We want the uniaxial strain along z at which the shortest interatomic distance of Si (diamond) reaches 2.373 Å, within 0.001 Å, and we find it with r2SCAN calculations in the unnamed code. The settings we can actually compute are 0, +0.5, +1, +1.5, +2, +2.5 and +3 %, and that is the full list.

The first run, at 0 %, gives 2.357 Å. Right now we are too low. Here the physics helps: stretching a crystal usually moves its atoms apart. That points us to +1.5 %, which gives 2.369 Å.

A straight line through the last two runs hits the target at about +2.00 %. The nearest setting we can use is +2 %, and it gives 2.373 Å. We now hit 2.373 Å within the tolerance, which finishes the search after three runs.